Volume per atom of SiGeSn (Imm2) as a function of strain along [100] under uniaxial stress

At which strain along [100] under uniaxial stress does the volume per atom of SiGeSn (Imm2) reach 25.692 Å³, to within 0.020 Å³? Calculations with r2SCAN in VASP answer this. No setting other than 0, +1, +2 and +3 % can be run.

The search begins at 0 %, which gives 25.533 Å³.

The value so far is too low. Since stretching a crystal usually gives it more volume, the next setting is +1 %, on the side this points to. It gives 25.683 Å³.

This is close enough, and the search ends.